Sought is the crystal among 14 crystals of space group Amm2 with a density of 8.7 g/cm³, within 0.2 g/cm³. The density is calculated one candidate at a time with LAK in VASP.

The candidates are listed with their known mean atomic mass.

| candidate | mean atomic mass (u) |
|---|---|
| SrZrO3 | 45.4 |
| PbZrO3 | 69.3 |
| Ba2TiSnO6 | 53.7 |
| TiTaSi4 | 56.9 |
| YNiC2 | 42.9 |
| HfTiPb2O6 | 73.7 |
| KScZr2O6 | 36.2 |
| HfTiSn2O6 | 56.0 |
| Si3Ge4Pb | 72.7 |
| KScTi2O6 | 27.6 |
| SnPbO3 | 74.8 |
| Ba2ZrTiO6 | 51.0 |
| TiNbSi4 | 42.2 |
| Mo2Si3Ge | 58.1 |

The choice is guided by a trend seen in earlier results for crystals of space group Amm2: the mean atomic mass and the density mostly rise together.

For HfTiSn2O6, the first candidate, the density comes out as 6.7 g/cm³. Since the value is too low, SnPbO3 is calculated next for its higher mean atomic mass of 74.8 u. The result is 8.9 g/cm³. The crystal sought is thus identified after two runs.